Using PET-MAD-S 1.6+D3(BJ) in UPET, we calculated the surface energy of one candidate at a time, looking among 11 films that contain aluminium for a value of 0.544 J/m² within 0.060 J/m².

Before the search, we gathered the mean nearest-neighbour distance of each candidate from earlier calculations:

```
candidate,crystal structure,film,mean nearest-neighbour distance (Å)
Al3GaSb4(11-20),R3m,4.4 Å,2.6128
Al2In2AsN3(010),Cm,5.3 Å,1.9798
Al2O3(0001),R-3c,8.7 Å,1.7882
AlGaInSb3(100),Imm2,6.6 Å,2.6795
AlGaIn2P4(11-20),P3m1,4.0 Å,2.3667
Al4GaAsP4(11-20),R3m,7.8 Å,2.3363
YSc2Al2N5(100),C2/m,4.6 Å,1.8940
AlIn2Sb2As(11-20),P3m1,4.5 Å,2.6106
Al4GaAs5(100),I-4,4.5 Å,2.5635
Al2GaIn2Sb5(100),Imm2,9.1 Å,2.6786
AlIn4Sb5(100),Imm2,4.6 Å,2.7248
```

For films that contain aluminium, earlier results indicated that a larger mean nearest-neighbour distance mostly went with a lower surface energy. We used this to choose among the candidates.

We began with AlGaIn2P4(11-20) and obtained 0.725 J/m². Being too high, the result led to the choice of Al4GaAs5(100), a crystal with a larger mean nearest-neighbour distance of 2.5635 Å, which yielded 1.565 J/m². The calculation for Al4GaAs5(100) moved the result away from the target. The rule of thumb had not held here, so mean nearest-neighbour distance could not be the whole story, and we went on. Being too high, the result led to the choice of AlGaInSb3(100), a crystal with a larger mean nearest-neighbour distance of 2.6795 Å, which yielded 0.687 J/m². Since the last result was too high, a candidate with a larger mean nearest-neighbour distance was taken. For AlIn4Sb5(100) (2.7248 Å), 0.523 J/m² was obtained. This crystal met the target within the tolerance, and the search ended after four runs.